So we have 14 crystals of space group R3 to pick from. Target minimum direct gap: 0.9 eV, tolerance 0.2 eV. Calculations are PBE in VASP, one crystal at a time. First, the volume per atom of each candidate. These come from earlier calculations.

```
candidate	volume per atom (Å³)
Na3PH6O7	9.39
AlGa2As3	23.69
Li2ZrTeO6	11.04
KNaNb2O6	14.49
LiTi2SbS6	20.31
YScAl2O6	10.86
SnC7	7.89
CaZnSn2O6	12.93
Li2HfMoO6	10.89
Na3NbH6O7	10.31
LuAlGa2S6	19.82
Y3GaO6	13.43
LuY3O6	14.46
LuAlBi2O6	16.25
```

We look at earlier results for crystals of space group R3. Those with a larger volume per atom mostly show a smaller minimum direct gap. So we choose with that in mind.

Start with CaZnSn2O6. It comes out at 2.0 eV. Too high. So next we want a larger volume per atom. That's LuAlBi2O6, at 16.25 Å³. It gives 3.2 eV. The result for LuAlBi2O6 moved away from the target. That goes against the rule of thumb. So the volume per atom isn't all that counts. We keep going. With the value above the target, AlGa2As3 is tried next for its larger volume per atom of 23.69 Å³. The result is 0.5 eV. That's below the target. We go for a smaller volume per atom: LiTi2SbS6, with 20.31 Å³. Result: 0.7 eV. Good. This is the crystal we wanted.